**Selecting by mean nearest-neighbour distance among crystals that contain silicon**

I sought, among 10 crystals that contain silicon, a crystal with a mean nearest-neighbour distance of 2.38 Å within 0.03 Å. The mean nearest-neighbour distance was computed with PBE in GPAW, one candidate at a time.

For each candidate the mean atomic mass is already known. It is listed in the following table.

```json
[
  {"candidate": "Ir2SiGe", "structure": "P2_1", "mean atomic mass (u)": 121},
  {"candidate": "Hf2TiSi4Ge", "structure": "Pm", "mean atomic mass (u)": 74},
  {"candidate": "SiC", "structure": "Iba2", "mean atomic mass (u)": 20},
  {"candidate": "Si2Sn", "structure": "I-4m2", "mean atomic mass (u)": 58},
  {"candidate": "SiSnC2", "structure": "P6_3mc", "mean atomic mass (u)": 43},
  {"candidate": "LiCuSi", "structure": "P-62m", "mean atomic mass (u)": 33},
  {"candidate": "Si4GeC3", "structure": "Pm", "mean atomic mass (u)": 28},
  {"candidate": "Ta2WMoSi8", "structure": "Cmm2", "mean atomic mass (u)": 72},
  {"candidate": "CoNiSiGe", "structure": "P2_1", "mean atomic mass (u)": 55},
  {"candidate": "ZrNbSiGe", "structure": "R3m", "mean atomic mass (u)": 71}
]
```

Earlier results for crystals that contain silicon show that those with a higher mean atomic mass mostly have a larger mean nearest-neighbour distance. I use this to guide the choice of the next candidate. The first candidate is SiSnC2, with a mean nearest-neighbour distance of 1.96 Å. Since the value falls short of the target, the next candidate should have a higher mean atomic mass. I chose Ta2WMoSi8 (72 u) and obtained 2.65 Å. The straight line through the previous two points meets the target at a mean atomic mass near 61 u. I chose Si2Sn, at 58 u, as the nearest remaining candidate and found 2.51 Å. A linear estimate from the last two results places the target near a mean atomic mass of 45 u. The closest remaining candidate is CoNiSiGe (55 u), which gives 2.36 Å. With this, I have found the crystal sought. The search took four runs.